The task is to find the pressure at which In6Se7 (P2_1/m) has a lattice parameter c of 17.01 Å, within 0.02 Å. I use PBEsol in GPAW for the calculations. I can only run the calculations at 0, 1, 2 and 3 GPa, so the answer must be picked from these settings.

Starting at 0 GPa, I obtain 17.46 Å. With the value too high, I look at what we know: pressure usually shortens the lattice parameters. This points me to 2 GPa, and that run gives 17.14 Å.

The linear estimate from the last two runs is about 2.8 GPa. I use 3 GPa, the nearest available setting, which gives 17.01 Å. The result lies within the tolerance, so I am done after three runs.